A hunt through films that contain lithium for a given electron affinity

Among 8 films that contain lithium, we seek one whose electron affinity is 3.510 eV, within 0.040 eV. Calculations with PBE+D3(BJ) in VASP 6.6.1 check the candidates one at a time. The structures themselves were not relaxed here. That was done before, with PBEsol.

Earlier calculations give the band gap of each candidate. The table lists them.

```
candidate        crystal structure    film  band gap (eV)
LiCuS2(100)                   Pnnm  11.7 Å           0.65
Li2AlGaO4(010)                C2/m   4.3 Å           2.04
NaLiAl2Se4(110)             C222_1  13.2 Å           2.45
KNaLi2Te2(110)                Pmma   9.3 Å           2.06
Na3LiS4(11-20)               P-6m2  10.8 Å           1.17
LiC(010)                      Immm  16.9 Å           2.70
Li2SnN2(11-20)               P-3m1   9.8 Å           0.82
Li3SbO4(100)                I4/mmm  10.4 Å           1.78
```

A rule of thumb guides the next pick. In earlier results for films that contain lithium, those with a larger band gap mostly have a smaller electron affinity.

Li2AlGaO4(010) comes first. It gives 3.272 eV. Too low. Na3LiS4(11-20) has a smaller band gap, namely 1.17 eV, so it comes next. It gives 3.026 eV. This goes the wrong way. Na3LiS4(11-20) did not follow the trend, which shows that the band gap alone does not decide. We continue. To bring the value up, we need a smaller band gap. Li2SnN2(11-20) has 0.82 eV and gives 3.513 eV. The result is within the tolerance of the target value. This crystal is the answer.